Candidates: 13 crystals of three elements. Wanted: a refractive index at 589 nm of 1.786, tolerance 0.050. The refractive index at 589 nm is computed candidate by candidate with TASK in VASP. Relaxation of the structures preceded these runs and used HSE06. Earlier calculations give the minimum direct gap for every candidate. These values are listed here.

```
candidate	structure	minimum direct gap (eV)
CaAg2S2	P-3m1	1.978
MgSiAs2	I-42d	2.130
Mg5HgO6	P-6m2	0.695
CuBSe2	I-42d	2.109
MgSiO3	R-3	8.984
Mg5CdO6	P-6m2	3.249
Mg5ZnO6	P-6m2	4.652
Mg3BN3	P4/mmm	1.745
MgSiO3	Cmcm	7.610
Ba2SnO4	I4/mmm	4.652
Ca2GeO4	I4/mmm	5.538
PbTiO3	P4mm	4.035
SiC2N4	Pn-3m	5.589
```

Among crystals of three elements, a larger minimum direct gap mostly goes with a lower refractive index at 589 nm. This is known from earlier results. The search uses it to pick candidates. CuBSe2 is calculated first. It gives 3.022. The result is above the target. MgSiO3 (R-3) has a larger minimum direct gap (8.984 eV) and is tried next. It gives 1.607. Linear estimate: minimum direct gap about 8.114 eV. Closest left: MgSiO3 (Cmcm), at 7.610 eV. Value: 1.657. A straight line through the last two results puts the target at a minimum direct gap of about 4.065 eV. PbTiO3 comes nearest among those left, at 4.035 eV. It gives 2.307. That is too high. Next comes a crystal with a larger minimum direct gap: SiC2N4, at 5.589 eV. It gives 1.595. The two latest results on a straight line point to a minimum direct gap near 5.172 eV. Of the remaining crystals, Ca2GeO4 is closest, with 5.538 eV. It gives 1.793. The target was 1.786. This crystal meets it. No further candidates are needed.